We want to find the biaxial strain in the (100) plane at which BaTeCNCl (P2_1/m) has a strain normal to the plane of -1.005 %, allowing 0.200 % either way. Each run is a calculation with PET-OMat-S in UPET 0.3.1. Runs are available at -2.4, -1.2, +1.2 and +2.4 % and at no other settings.

The first run, at -2.4 %, gives 2.136 %. The result is too high, and a crystal that is stretched in a plane usually gets thinner across it. Following that, we choose -1.2 % for the next run and obtain 1.197 %.

Drawing a straight line through the last two results, we expect the target near +1.6 %. We run at +1.2 %, the closest setting we can use, and get -1.061 %. With -1.061 % at +1.2 %, the target is met, and the search is done after three runs.